### Finding the biaxial strain in the (0001) plane that gives Mn3CdSe4 (P3m1) a chosen mean nearest-neighbour distance

At which biaxial strain in the (0001) plane does the mean nearest-neighbour distance of Mn3CdSe4 (P3m1) come to 2.608 Å? The tolerance is 0.001 Å. To answer this, I ran MACE-MPA-0 calculations in MACE 0.3.16. The calculations can only be done at 0, +0.8, +1.6 and +2.4 %.

At 0 %, the first run gives 2.596 Å.

So far the result is too low. Since stretching a crystal usually moves its atoms apart, the next setting should be +0.8 %. The run with +0.8 % gives 2.601 Å.

Following a straight line through the last two points, the target lies near +1.92 %. The next run is therefore at +1.6 %. It gives 2.605 Å.

A straight line through the last two runs reaches the target at about +2.20 %. The nearest available setting is +2.4 %. It gives 2.608 Å.

This is within the tolerance. The search is complete.